**Progress report: searching films that contain silicon for a chosen ionisation energy**

Among 13 films that contain silicon, we want one with an ionisation energy of 4.69 eV, accepting a deviation of up to 0.10 eV. The candidates are run one by one with PBE in CP2K 2026.2. We did not relax the structures with the same method. They had been relaxed with PBEsol before these calculations.

The table below lists the band gap of each candidate, taken from earlier calculations.

<table>
<tr><th>candidate</th><th>crystal structure</th><th>film</th><th>band gap (eV)</th></tr>
<tr><td>Sc2TiSiO7(010)</td><td>Cm</td><td>8.7 Å</td><td>3.9</td></tr>
<tr><td>SiO2(001)</td><td>P4_32_12</td><td>5.3 Å</td><td>3.3</td></tr>
<tr><td>SiGe3(11-20)</td><td>P3m1</td><td>5.9 Å, H-capped</td><td>2.0</td></tr>
<tr><td>MgSiO3(100)</td><td>C2/m</td><td>10.3 Å</td><td>3.1</td></tr>
<tr><td>ZrSiO4(110)</td><td>F-43m</td><td>11.7 Å</td><td>1.1</td></tr>
<tr><td>Zr5Si5S4O16(001)</td><td>–</td><td>13 Å, S at the surface</td><td>1.4</td></tr>
<tr><td>Si2Ge3Sn(010)</td><td>Cm</td><td>8.1 Å, H-capped</td><td>1.2</td></tr>
<tr><td>Si3Ge(100)</td><td>C2/m</td><td>12.7 Å, H-capped</td><td>1.0</td></tr>
<tr><td>Si4GeC(100)</td><td>Imm2</td><td>3.6 Å</td><td>0.3</td></tr>
<tr><td>HfSiC2(11-20)</td><td>P3m1</td><td>6.6 Å</td><td>1.2</td></tr>
<tr><td>Al2CuSiN4(11-20)</td><td>P-6m2</td><td>6.3 Å</td><td>0.5</td></tr>
<tr><td>Y2Si2O7(110)</td><td>C2/m</td><td>16.1 Å</td><td>4.3</td></tr>
<tr><td>SiGeSn(100)</td><td>Ima2</td><td>4.1 Å, H-capped</td><td>1.9</td></tr>
</table>

We let earlier results guide the search. For films that contain silicon, those with a larger band gap have mostly shown a higher ionisation energy.

A first run for MgSiO3(100) yields 6.67 eV.

The target lies lower, so we went to a crystal with a smaller band gap: Si3Ge(100), at 1.0 eV, which gives 4.70 eV.

This is within the tolerance, so this crystal is the one sought.